Target: an elastic constant C44 of 22 GPa, with a tolerance of 3 GPa. Candidates: 11 crystals of three elements. Each is calculated in turn with MACE-MPA-0 in MACE. The candidates and their volume per atom, as found in earlier calculations, are these:

```
candidate     structure  volume per atom (Å³)
ZrAlN              P31m                 13.37
LiMg2Zn         Heusler                 18.02
Hf4Al3C6       P6_3/mmc                 12.08
LuGa3O6              R3                 10.84
NiSiGe     half-Heusler                 14.83
Ta5SiC6            P31m                 12.59
CuPdSn2            P3m1                 20.09
ZnSiO3              R-3                  9.33
Fe2Co2Pt            R3m                 12.73
Y2PCl3           P4/mmm                 27.75
NbAlTe2           P-3m1                 24.25
```

For crystals of three elements, earlier results show that the elastic constant C44 is mostly lower where the volume per atom is larger. We let this guide the search.

The calculation for LiMg2Zn, our first candidate, gives an elastic constant C44 of 41 GPa. That result is too high, so a crystal with a larger volume per atom comes next: CuPdSn2, whose volume per atom is 20.09 Å³. It gives 37 GPa. The value is above the target. A larger volume per atom is therefore sought, and NbAlTe2 (24.25 Å³) is calculated next, giving 24 GPa. That matches the target within the tolerance. This crystal is the one we were looking for.